### Crystals of space group P2 that contain oxygen screened for a target band gap

Among 14 crystals of space group P2 that contain oxygen, one is sought with a band gap of 4.1 eV, within 0.1 eV. Since each band gap must be calculated with PBE in CP2K 2026.2, the candidates are taken one by one. Earlier calculations give the formation energy for each candidate, as shown below.

| candidate | formation energy (eV/atom) |
|---|---|
| SiSnCO6 | -1.461 |
| SiSn3O8 | -1.629 |
| LaLuTa2O8 | -3.254 |
| WSn3O8 | -1.600 |
| Cd2WMoO8 | -1.821 |
| ZrSiSnO6 | -2.309 |
| ZrHfGe2O8 | -2.409 |
| Zr3HfO8 | -3.446 |
| SiGeSnPbO8 | -1.427 |
| HfSiGePbO8 | -1.970 |
| ScCuW2O8 | -2.271 |
| AlCuW2O8 | -2.105 |
| HfGePbO6 | -1.698 |
| TaVAl2O8 | -2.727 |

Since earlier results for crystals of space group P2 that contain oxygen show that a higher formation energy mostly comes with a smaller band gap, the candidates are chosen with this in mind.

Starting with TaVAl2O8, the band gap is found to be 1.7 eV. The result falls short of the target. The next candidate therefore has a lower formation energy: Zr3HfO8 (-3.446 eV/atom), which gives 4.3 eV. From the last two results, a linear estimate places the target near a formation energy of -3.391 eV/atom. LaLuTa2O8, with -3.254 eV/atom, is the nearest candidate left and gives 4.1 eV. Since this is within the tolerance, this crystal is the one that was looked for.